## Finding the biaxial strain in the (001) plane that gives VAg3O4 (C2/c) a chosen volume per atom

For VAg3O4 (C2/c), the volume per atom depends on the biaxial strain in the (001) plane. The search seeks a volume per atom of 13.77 Å³, within 0.03 Å³. The calculations use VASP 6.6.1 with PBEsol. The possible settings are -1.5, 0, +1.5 and +3 %. Values between them were not calculated.

The search starts at 0 %. This gives 13.98 Å³. The result so far was too high. Since stretching a crystal usually gives it more volume, the next run used -1.5 %. It gave 13.78 Å³. The result lies within the tolerance. No further runs were needed.